### Finding the share of Mg replaced by Cd that gives Mg2ZnO3 (C2/m) the lattice parameter c we want

At what share of Mg replaced by Cd does the lattice parameter c of Mg2ZnO3 (C2/m) reach 6.191 Å, to within 0.030 Å? In this example we answer that question with MACE-MPA-0 calculations in MACE. Only the following settings are available for the runs: 0, 25, 50, 75 and 100 %.

We begin at 75 %, which gives 6.432 Å.

Too high, then. One run alone does not show the direction, so we also run at 25 %, which gives 6.183 Å.

This is within the tolerance, so the search ends here.